Question: at which thickness of a film with (110) faces does the electron affinity of Sr2SnO4 (Cmce) reach 2.610 eV, within 0.030 eV? The answer is obtained from PBEsol calculations in VASP. Calculations are available only at 5.2, 7.8, 10.4 and 13 Å.

Starting at 10.4 Å, the value obtained is 2.912 eV. Above target, direction unknown. A second run at 13 Å gives 2.939 eV. The change went against the target, so the next setting, 5.2 Å, lies on the other side. It gives 2.280 eV. The target lies between the results at 5.2 Å and 10.4 Å, so the next run is at 7.8 Å, between the two. It gives 2.625 eV. This meets the target within the tolerance. No further runs were made.

The table below gives every run in chronological order.

<table>
<tr><th>thickness (Å)</th><th>electron affinity (eV)</th></tr>
<tr><td>10.4</td><td>2.912</td></tr>
<tr><td>13</td><td>2.939</td></tr>
<tr><td>5.2</td><td>2.280</td></tr>
<tr><td>7.8</td><td>2.625</td></tr>
</table>